A search of films with (11-20) faces for a given surface energy

Among 8 films with (11-20) faces, one is to be found whose surface energy equals 2.76 J/m² within a tolerance of 0.08 J/m². The candidates are calculated one after another, with PBEsol in the unnamed code. The table below lists the mean nearest-neighbour distance of the candidates, taken from earlier calculations.

| candidate | crystal structure | film | mean nearest-neighbour distance (Å) |
|---|---|---|---|
| ZrTaNb2N4(11-20) | P3m1 | 6.0 Å | 2.0695 |
| In2S3(11-20) | R-3c | 6.6 Å | 2.5004 |
| CsCd4As3(11-20) | R-3m | 4.5 Å | 2.7200 |
| ThCu2(11-20) | P6/mmm | 10.8 Å | 2.6420 |
| NbMoN2(11-20) | P-6m2 | 8.7 Å | 2.0996 |
| Be2CdHgS4(11-20) | P3m1 | 3.7 Å | 2.1697 |
| CoCu(11-20) | WC type | 7.4 Å | 2.3582 |
| Fe2Si(11-20) | P-3m1 | 3.9 Å | 2.3910 |

Among films with (11-20) faces, a larger mean nearest-neighbour distance has mostly been found to go with a lower surface energy. The choice of candidates is guided accordingly.

The first candidate is CsCd4As3(11-20), and its surface energy is found to be 0.37 J/m². This is too low, so a crystal with a smaller mean nearest-neighbour distance is taken next: Be2CdHgS4(11-20), whose mean nearest-neighbour distance is 2.1697 Å. It gives 0.17 J/m². Against expectation, Be2CdHgS4(11-20) has taken the search further from the target. Thus the mean nearest-neighbour distance alone does not decide the outcome, and further candidates must be tried. As the result is too low, ZrTaNb2N4(11-20) is taken next, its mean nearest-neighbour distance of 2.0695 Å being smaller. The calculation gives 2.77 J/m². The crystal sought has thus been found, after three runs.